Question: at what strain along [001] under uniaxial stress is the density of BaCdAsF (P4/nmm) equal to 5.947 g/cm³, within 0.004 g/cm³? Method: r2SCAN calculations with GPAW. Keep in mind that runs can be done at 0, +1, +2 and +3 % and nowhere in between.

A first run at +1 % gives 6.007 g/cm³. The value is too high. Since stretching a crystal usually lowers its density, the next setting to try is +3 %, which gives 5.949 g/cm³. This is within the tolerance, so the search stops here.